## Setting the volume per atom of LaAl2BiO6 (R32) by biaxial strain in the (0001) plane

At what biaxial strain in the (0001) plane does the volume per atom of LaAl2BiO6 (R32) reach 11.151 Å³, within 0.020 Å³? Calculations with PBEsol in GPAW answer this. The choice of setting is limited to 0, +1, +2 and +3 %.

We start at 0 % and get 10.835 Å³. So far the result is too low. We know that stretching a crystal usually gives it more volume. That points to +1 %, which gives 10.996 Å³. A straight line through the last two results points to +2.0 %. The nearest setting we can use is +2 %. It gives 11.159 Å³. This meets the target, 11.151 Å³, within the tolerance. The search took three runs.